Finding the biaxial strain in the (001) plane that gives CuPb2H4Cl2O4 (P4mm) the in-plane stress we want

We run VASP with PBEsol on CuPb2H4Cl2O4 (P4mm) and change the biaxial strain in the (001) plane until the in-plane stress lands on -2.20 GPa, within 0.20 GPa. The runs are limited to -2, -1, +1 and +2 %, and nothing in between.

Running first at +2 %, we get 1.83 GPa. Right now we are too high. Here the physics helps: more stretching needs more tensile stress. That points us to +1 %, which gives 0.95 GPa. We take a linear estimate through the last two runs: about -2.6 %. The nearest available setting, -2 %, gives -2.11 GPa. This one lands close enough to -2.20 GPa, inside the tolerance, and the search ends.